Here the aim is to find, among 13 crystals of space group Imm2 that contain antimony, one with a band gap of 0.209 eV, within 0.030 eV. The calculations use PBEsol in FLEUR MaX-R8.1 and cover one candidate at a time. For each candidate, the known mean atomic mass is listed below.

```
candidate	mean atomic mass (u)
Al2GaSb3	81
Al2GaSbAs2	66
GaIn2SbAs2	95
Ga3SbP2	65
B3SbP2	36
Al2InSbAs2	73
AlGa2Sb3	89
AlIn2Sb3	104
AlGaInSb3	96
La2Al2InSb	95
Sr2Ca2Sb2O	74
Al2GaSb2As	74
Ga2InSb2P	88
```

Among crystals of space group Imm2 that contain antimony, the mean atomic mass and the band gap mostly move in opposite directions. So a higher mean atomic mass points to a smaller band gap. This guides the next choice.

The search begins with Al2GaSbAs2, which gives 0.988 eV.

The value is too high. So the search moves to a higher mean atomic mass. The next candidate is AlIn2Sb3 (104 u), which gives 0.196 eV.

This crystal fits. Two runs were made in all.